The aim is to find, among 10 crystals of three elements, one with a formation energy of −0.4701 eV/atom, to within 0.0900 eV/atom. Candidates are calculated one after another with PBEsol, using Quantum ESPRESSO. Earlier calculations give the following values of volume per atom for the candidates.

```
candidate  structure  volume per atom (Å³)
Ti4CN3          C2/m                  9.44
SrSnP         P4/nmm                 27.64
GaTlP2           R3m                 23.45
YNbO4           P2/c                 12.03
MgZn3O4         Cmmm                  9.62
ScGaN2         P-6m2                 12.09
ZrV2N3         P-3m1                  9.52
AlCuPt          P3m1                 13.76
Cr6Sb5P          R32                 18.11
NbMoO4          C2/m                 11.13
```

To choose among the candidates, we use what earlier results show for crystals of three elements: a larger volume per atom mostly comes with a higher formation energy.

The first candidate is ZrV2N3, with a formation energy of −1.3849 eV/atom. Too low, so a larger volume per atom is wanted next. AlCuPt, with 13.76 Å³, gives −0.3415 eV/atom. A linear estimate through the last two points gives a volume per atom of about 13.24 Å³. The remaining crystal closest to that is ScGaN2, at 12.09 Å³. It comes out at −1.0996 eV/atom. No crystal was found. Over three runs, the results narrowed the expected volume per atom to the range from 12.09 Å³ to 13.76 Å³, and the rule used for the search points to the same range. None of the remaining candidates has a volume per atom there. AlCuPt came closest, with −0.3415 eV/atom.